# Target net spin moment per atom in crystals of space group I4/mmm: candidate search

Search among 9 crystals of space group I4/mmm for a net spin moment per atom of 0.40 μB, within 0.04 μB. Method: PBEsol in FLEUR, one candidate per run. All crystal structures come from a prior relaxation with r2SCAN. Previously calculated densities of states near the Fermi level of the candidates are as follows.

```
candidate   DOS within 0.2 eV of the Fermi level (states/eV per atom)
MnNi3                                                            1.29
CaCo2As2                                                         0.55
Hf2Ru3N5                                                         0.62
Ti3Cu4                                                           0.53
VPb2O4                                                           0.31
TiTa2Cr2C5                                                       0.50
VAg8                                                             0.70
Sr2VO4                                                           0.33
ThFe2                                                            1.25
```

Earlier results for crystals of space group I4/mmm show that those with a higher density of states near the Fermi level mostly have a larger net spin moment per atom. This guides the choice of candidates.

1. Starting with VPb2O4, the calculation gives 0.13 μB.
2. Below target. Ti3Cu4, whose density of states near the Fermi level is higher at 0.53 states/eV per atom, gives 0.05 μB.
3. The value for Ti3Cu4 departs from the target, against expectation from density of states near the Fermi level. Other factors matter. The search continues. Falling short of the target, I turned to a crystal with a higher density of states near the Fermi level, VAg8 at 0.70 states/eV per atom. It gives 0.38 μB.

With a target of 0.40 μB, this crystal meets the criterion, and no further crystals are needed.